The aim was an ionisation energy of 3.528 eV for Mg2Ge (antifluorite), to within 0.010 eV, by adjusting the thickness of a film with (111) faces. The calculations used rSCAN in VASP. No settings other than 3.7, 7.4, 11.1 and 14.8 Å can be used for the runs.

At 14.8 Å, the calculation gives 3.412 eV.

With the first run at the end of the available range giving a value that is too low, all remaining settings lie on one side of it. Of these, 7.4 Å is tried next and gives 3.524 eV. This lies within the tolerance, so the search ends here.